The task is to find out at which pressure the band gap of AlGa5Sb6 (P3m1) equals 0.49 eV, within 0.02 eV, using calculations with PBE in VASP. One practical point before we go on: calculations can be done only at 0, 3, 4.5 and 6 GPa.

For a start, we try 0 GPa, which gives 0.00 eV. Here is what we know so far: the first run used the end of the range, and its value is too low. The remaining settings all lie on one side of it. Trying 3 GPa next, we get 0.23 eV. A straight line through the last two runs reaches the target at about 6.4 GPa. The nearest setting available is 6 GPa, and it gives 0.49 eV. We have hit the target of 0.49 eV closely enough, so no more runs are needed. In total the search took three runs.

For an overview, the following table collects all the runs in the order they were carried out.

```
pressure (GPa)	band gap (eV)
0	0.00
3	0.23
6	0.49
```